The task is to find the biaxial strain in the (001) plane at which Ni2PdPtGe4 (Pm) has a volume per atom of 14.44 Å³, to within 0.02 Å³. Calculations with PBEsol, performed in VASP 6.6.1, provide the answer. Only the settings -1, 0, +1 and +2 % can be used in the calculations.

We begin at 0 % and obtain 14.56 Å³. Because the current value is too high and stretching a crystal usually gives it more volume, the setting is moved accordingly. The run at −1 % gives 14.43 Å³. With this value the target of 14.44 Å³ is met within the tolerance, and the search is finished. If one interpolates between the runs, the value 14.44 Å³ itself corresponds to a setting of about −0.92 %.